### Picking one crystal from crystals that contain magnesium by its shear modulus

Using MACE-MPA-0 in MACE 0.3.16, candidates from 12 crystals that contain magnesium are calculated in turn to find a shear modulus of 42 GPa, within 3 GPa.

Known formation energy of the candidates, taken from earlier calculations:

| candidate | structure | formation energy (eV/atom) |
|---|---|---|
| MgSnP | P4/nmm | -0.2568 |
| MgAg2SiS4 | P1 | -0.6328 |
| MgZn2O3 | P6_3mc | -1.9703 |
| Ca2MgS3 | Immm | -1.8821 |
| Mg2Zn2CdSe5 | R3m | -0.9037 |
| Mg3CuO4 | Cm | -2.2153 |
| MgZn2HgSe4 | Pmm2 | -0.7141 |
| MgZrHfO5 | Amm2 | -3.4034 |
| Mg2ZnAg3 | R-3m | -0.1449 |
| Mg4SiGeSn2O12 | R3 | -2.3320 |
| MgSc2GeO6 | P2_1/c | -2.9476 |
| MgZn2CdS4 | Cm | -0.9086 |

In crystals that contain magnesium, formation energy is a useful guide, since earlier results mostly pair a higher formation energy with a lower shear modulus.

The first candidate is MgZrHfO5. Its shear modulus comes out as 57 GPa. That is too high, so the next candidate should have a higher formation energy: MgSc2GeO6, with -2.9476 eV/atom, which gives 86 GPa. The result for MgSc2GeO6 moved away from the target, against the rule of thumb, so the formation energy is not all that counts. The search goes on. Since the value is too high, MgZn2CdS4 is tried next for its higher formation energy of -0.9086 eV/atom. It gives 23 GPa. A linear estimate from the last two results points to a formation energy near -1.5235 eV/atom. The closest remaining candidate is Ca2MgS3, at -1.8821 eV/atom, which gives 40 GPa. The search ends here, with this crystal as the answer.